The aim was to find which of 13 crystals that contain gallium has a volume per atom of 18.6 Å³, within 0.7 Å³. Candidates were calculated one after another using PBEsol in VASP 6.6.1.

The candidates and their known mean atomic mass are listed below.

| candidate | structure | mean atomic mass (u) |
|---|---|---|
| Ga2InAs3 | Cm | 79.84 |
| Ga2PdPt | P4/mmm | 110.24 |
| Ga2SbP | Cm | 73.05 |
| AlGaB2O6 | R-3 | 21.43 |
| LiGaTeS | Aem2 | 59.08 |
| GaIn5As2P4 | P1 | 76.46 |
| Ga5Sb4As | Cm | 91.06 |
| Ga2InSb3 | P6_3mc | 103.26 |
| Al2GaIn2N5 | R3m | 42.34 |
| GaIn5As2N4 | P31m | 70.81 |
| AlGa2InS6 | R3 | 47.36 |
| ZnGa2GeO6 | P4/mmm | 37.34 |
| AlGa2P2N | P3m1 | 40.40 |

For crystals that contain gallium, earlier results indicate that the volume per atom is mostly larger where the mean atomic mass is higher. The choice of candidates follows this trend.

We started with Ga2SbP, which gave 24.0 Å³. The last result exceeded the target. We therefore moved to a lower mean atomic mass and calculated AlGa2InS6 (47.36 u), obtaining 18.7 Å³. It is therefore the crystal that was looked for. The search required two runs.